## Crystals of four elements screened by formation energy

The aim was to find which of 10 crystals of four elements had a formation energy of -2.265 eV/atom, within 0.060 eV/atom. The formation energy was calculated with PBEsol in the unnamed code, one candidate at a time. Earlier calculations had already given the mean nearest-neighbour distance of every candidate. These values were as follows.

```
candidate   structure  mean nearest-neighbour distance (Å)
Ga2In2AsP3         Cm                                2.417
Ti2SiPbO8        P3m1                                1.740
GaCdSbSe          R3m                                2.555
NbSn2BiO6        Amm2                                2.034
InFeAgPd        F-43m                                2.744
Al4SbAs2P        P3m1                                2.455
Mg2SiSnN4         I-4                                1.885
CoNiSiGe           Pm                                2.280
Sr2SiGeN4         I-4                                1.981
KNa2AgO2         I4mm                                2.194
```

The choice of candidates followed earlier results for crystals of four elements, in which a larger mean nearest-neighbour distance mostly came with a higher formation energy.

Mg2SiSnN4 was calculated first and gave -0.815 eV/atom.

Since the value was above the target, the search moved to a smaller mean nearest-neighbour distance with Ti2SiPbO8, at 1.740 Å, which gave -2.279 eV/atom.

This crystal met the tolerance, and the search stopped after two runs.